The shear modulus of crystals that contain hafnium and the choice of a crystal

Here the search runs over 13 crystals that contain hafnium. The aim is a shear modulus of 23.24 GPa, within 3.00 GPa, and each candidate is calculated separately with SevenNet-0 in SevenNet 0.13.0. Previous calculations provide the mean nearest-neighbour distance for all candidates. They are shown in the table that follows.

| candidate | mean nearest-neighbour distance (Å) |
|---|---|
| HfCoSi (half-Heusler) | 2.500 |
| HfTa2Nb4N7 (C2/m) | 2.193 |
| Ba2CaHf3O9 (P-3m1) | 2.252 |
| HfVMnOs (F-43m) | 2.687 |
| ZrHf2NbN4 (P4/mmm) | 2.212 |
| Hf4C3N (Pm-3m) | 2.311 |
| Hf2TiN2 (R3m) | 2.206 |
| HfTaSiC (R3m) | 2.350 |
| HfTiNb2Si8 (Cm) | 2.530 |
| ZrHfSeC (R3m) | 2.442 |
| ZrHf3N4 (P-6m2) | 2.272 |
| HfGeSO2 (P4/mmm) | 2.302 |
| HfTaW (Imma) | 2.851 |

Among crystals that contain hafnium, a larger mean nearest-neighbour distance has mostly gone together with a lower shear modulus in earlier results, and the search makes use of this. The first candidate is HfCoSi, whose shear modulus comes out as 56.69 GPa. Since the value is too high, the next candidate is HfVMnOs, with a larger mean nearest-neighbour distance of 2.687 Å. Its result is 22.26 GPa. This crystal is therefore the one we were looking for.